Aim of this series: the biaxial strain in the (100) plane giving Zr2N2O (I4/mmm) a minimum direct gap of 3.35 eV within 0.01 eV, found from runs with G0W0@HSE06 in VASP. Before these runs, the structures had been relaxed using PBEsol. Only the settings 0, +1, +2 and +3 % were available for runs.

First run at 0 %: 3.39 eV.

The first run had used a setting at one end of the range, and its result was too high. Only settings on one side were left, so +1 % came next. It gave 3.35 eV. The search ended here, since the result was inside the tolerance. Total: two runs.